Target: a band gap on the k-point mesh of 2.65 eV, within 0.09 eV. Candidates: 12 crystals of space group Cmcm. Method: PBE+U in VASP, one calculation at a time. A gap below 0.1 eV counts as zero.

The table lists the formation energy of each candidate. The values come from earlier calculations.

| candidate | formation energy (eV/atom) |
|---|---|
| Lu3CrPbO8 | -3.049 |
| GdGaNi2Si2 | -0.574 |
| Na3CoNiO4 | -1.447 |
| Gd2ErFeSi3 | -0.654 |
| Gd3SbO7 | -3.348 |
| FeMoO3F2 | -2.259 |
| VAg3F8 | -2.076 |
| EuPt2PC | -0.272 |
| Eu2Zn5Al | -0.232 |
| K3MnCuO4 | -1.596 |
| K2VF6 | -3.173 |
| Li2LaGdSi3 | -0.605 |

The choice rests on earlier results for crystals of space group Cmcm. In these, the band gap on the k-point mesh mostly falls as the formation energy rises.

The first candidate is Li2LaGdSi3. Its band gap on the k-point mesh comes out at 0.00 eV. The value falls short. The choice moves to a lower formation energy: Gd3SbO7, at -3.348 eV/atom. It gives 2.70 eV. The tolerance is met, so this is the crystal we wanted.